**Searching sheets that contain indium for a target energy above the bulk**

We searched 15 sheets that contain indium for one with an energy above the bulk of 0.44 J/m², within 0.01 J/m². Each candidate was calculated in turn with PBE+D3(BJ) in GPAW. The candidates and their mean nearest-neighbour distance, taken from earlier calculations, are given below.

| candidate | form | mean nearest-neighbour distance (Å) |
|---|---|---|
| Ga5InTe6 | single layer | 2.5914 |
| InCuP2Se6 | 2 layers | 2.2819 |
| Ga3InSe4 | 2 layers | 2.4973 |
| In2PBr | single layer | 2.6644 |
| In4Te2SeS | single layer | 2.7035 |
| GaInTeSe | 4 layers | 2.6348 |
| InBi2SbS6 | single layer | 2.5622 |
| InBiTeSe2 | 3 layers | 2.8769 |
| InSbTe3 | single layer | 2.9673 |
| InS | 4 layers | 2.5291 |
| InP | single layer | 2.6762 |
| GaIn3Te2Se2 | 2 layers | 2.6510 |
| InSb3Te3Se3 | single layer | 2.8396 |
| AlGaIn2Te2Se2 | single layer | 2.5831 |
| AlInS3 | single layer | 2.3994 |

Earlier results for sheets that contain indium show that those with a larger mean nearest-neighbour distance mostly have a higher energy above the bulk. We used this to guide the choice.

1. We began with GaIn3Te2Se2, which gives 0.29 J/m².
2. The value is too low. The next candidate, InSb3Te3Se3, has a larger mean nearest-neighbour distance of 2.8396 Å and gives 0.44 J/m².

It is therefore the crystal we were looking for. The search took two runs.